Which of 11 crystals that contain silicon has a band gap of 1.29 eV, within 0.20 eV? I calculate the band gap with PBEsol in FLEUR, one candidate at a time. All structures come from an earlier relaxation with HSE06. The following list shows the mean atomic mass of all candidates, which is available before the search begins.

```
candidate                  mean atomic mass (u)
Si2GeC (Cm)                                  35
SrSiO3 (cubic perovskite)                    33
MgSiO3 (Cmcm)                                20
SiC (P3m1)                                   20
RuSi (P2_13)                                 65
SiC (wurtzite)                               20
Cu2SiS3 (Cc)                                 42
ZrSiO4 (I4_1/amd)                            31
MgSiAs2 (I-42d)                              51
ZnGa2SiAs4 (I-42m)                           67
SiO2 (I4_1/amd)                              20
```

Earlier results on crystals that contain silicon link a higher mean atomic mass to a smaller band gap in most cases, and I rely on that when picking candidates.

For SiC (wurtzite), the first crystal I calculate, the result is 2.12 eV.

Since the value is too high, I choose a crystal with a higher mean atomic mass, namely ZrSiO4 at 31 u. Its result is 4.66 eV.

For ZrSiO4 the result went against the rule of thumb and away from the target. This tells me that more than the mean atomic mass matters, and I go on with the search. To bring the value down, I go to a crystal with a higher mean atomic mass: RuSi (65 u). It gives 0.22 eV.

Since the value is too low, I choose a crystal with a lower mean atomic mass, namely MgSiAs2 at 51 u. Its result is 1.12 eV.

With this crystal I have found the one with 1.29 eV, after four runs in all.